At what biaxial strain in the (001) plane does the band gap of Zr2SiGeO8 (I-4) come to 4.438 eV, within 0.010 eV? The runs below, done with RPBE in GPAW, answer this. Before these calculations, the structures had been relaxed with PBEsol. Keep in mind that we can run it at -3, -2, -1 and 0 %, and at no other setting.

I started at −1 %, which gave 4.287 eV.
This is below the target, but a single run doesn't show which way to move. A second run at −3 % gave 4.433 eV.
That meets the target within the tolerance, so there was no need to go further. In all, the search used two runs.